Finding the biaxial strain in its plane that gives PtSe2 (single layer) a target electron affinity

For PtSe2 (single layer), we search for the biaxial strain in its plane that gives an electron affinity of 4.186 eV within 0.009 eV, using RPBE in Quantum ESPRESSO. The data set contains runs at -2, -1, 0, +1 and +2 % only.

A first run at 0 % returns 4.275 eV. Since the value is too high and one run gives no direction, the next run goes to −1 %. It returns 4.230 eV. A straight line through the two latest runs hits the target at roughly −2.0 %. At −2 %, the nearest available setting, the result is 4.185 eV. The result is close enough to the target, and no further run is needed.